### The pressure required for a given density of CuBiTe2 (R-3m)

The question considered here is at which pressure the density of CuBiTe2 (R-3m) reaches 8.52 g/cm³, to within 0.04 g/cm³. It is answered by calculations with r2SCAN in VASP 6.6.1. The available settings are restricted to 0, 1.5, 3 and 6 GPa, and no intermediate values can be computed.

The search begins at 0 GPa, where the value obtained is 8.14 g/cm³. The value obtained so far is too low. Since pressure raises the density, the next run is made at 3 GPa, which gives 8.53 g/cm³. The result is thus close enough to the target, and the search is complete after two runs. An interpolation between the runs places the exact value of 8.52 g/cm³ at approximately 2.92 GPa.